This section determines, by PBEsol calculations in VASP, the share of Se replaced by S that brings the effective hole mass of MgCd4HgSe6 (Cm) to 0.210 mₑ within 0.008 mₑ. Only the settings 0, 33.3, 50, 83.3 and 100 % can be computed.

Starting at 0 %, the result is 0.178 mₑ. An extreme setting was used first and gave a value below the target. The search is thus confined to the settings on the opposite side, of which 50 % is taken next. It yields 0.245 mₑ.

A straight line through the last two runs reaches the target at about 24 %. The nearest available setting is 33.3 %, which gives 0.214 mₑ. With this result the target of 0.210 mₑ is reached within the tolerance, and the search stops.